Which of 11 films that contain nitrogen has an ionisation energy of 5.284 eV, within 0.040 eV? The ionisation energy is calculated for one candidate at a time with MS2 in VASP. All structures are those obtained by prior relaxation with PBEsol. The band gap of each candidate, known from earlier calculations, is listed below.

| candidate | crystal structure | film | band gap (eV) |
|---|---|---|---|
| Sc3AlInN5(110) | I4mm | 4.5 Å | 0.9 |
| BN(110) | zinc blende | 7.7 Å | 2.9 |
| Al2GaP2N(11-20) | P3m1 | 5.5 Å | 0.9 |
| Ge15As2N18(0001) | – | 8 Å, As at the surface | 1.2 |
| Ge15Sb2N18(0001) | – | 8 Å, Sb at the surface | 0.8 |
| AlBN2(11-20) | P3m1 | 7.1 Å | 2.7 |
| Ge3N4(0001) | – | 8 Å, N at the surface | 1.0 |
| KCSN(010) | – | 13 Å, S at the surface | 4.6 |
| K4TeC4S3N4(010) | – | 13 Å, Te at the surface | 4.0 |
| Ge2SiN4(010) | P2_1/m | 7.6 Å | 1.2 |
| Al2In3As4N(010) | R3m | 8.1 Å | 0.9 |

Among films that contain nitrogen, a larger band gap has mostly gone with a higher ionisation energy in earlier results. The choice of candidates follows this rule.

The first candidate, KCSN(010), gives an ionisation energy of 6.103 eV.

To lower the result, BN(110), with a smaller band gap of 2.9 eV, is calculated next: 6.751 eV.

The value for BN(110) runs against the expected trend, and band gap alone does not determine the outcome. To lower the result, Ge15Sb2N18(0001), with a smaller band gap of 0.8 eV, is calculated next: 5.279 eV.

This crystal meets the criterion, and the search concludes after three runs.